# Bulk modulus across crystals that contain manganese: searching for a target value

Out of 12 crystals that contain manganese, the goal is one with a bulk modulus of 88.0 GPa, within 8.0 GPa. Candidates are calculated one after another with SevenNet-0 in SevenNet 0.13.0. From earlier calculations we already know the volume per atom of each candidate:

```
candidate     structure  volume per atom (Å³)
MnFeCo4Ni2         P3m1                 10.69
Mn2NiIr            C2/m                 11.56
MnZnS2              R3m                 21.15
MgMnO3              R-3                 10.10
Mn2NiCuBiSb        Pmm2                 19.07
MnPt3        Cu3Au type                 15.22
MnFe2Ni2Pt3        Pmm2                 13.26
Mn2FeNi9         P4/mmm                 11.20
Na2MnZnSb2        P-4m2                 25.08
Mn3Fe3Ni2          P4mm                 10.82
MnZnCo2F8            Pm                 12.60
MnCo3             P-6m2                 10.36
```

Among crystals that contain manganese, a larger volume per atom has mostly gone together with a lower bulk modulus in earlier results, and we can use that to pick candidates.

First up is Mn3Fe3Ni2, with a bulk modulus of 265.0 GPa.

We are above the target, so I chose MnZnS2, which has a larger volume per atom (21.15 Å³). The calculation gives 64.0 GPa.

A linear estimate from the last two results suggests a volume per atom of about 19.92 Å³. Among those left, Mn2NiCuBiSb is closest with 19.07 Å³. Its result is 88.5 GPa.

So this crystal is the one, found after three runs.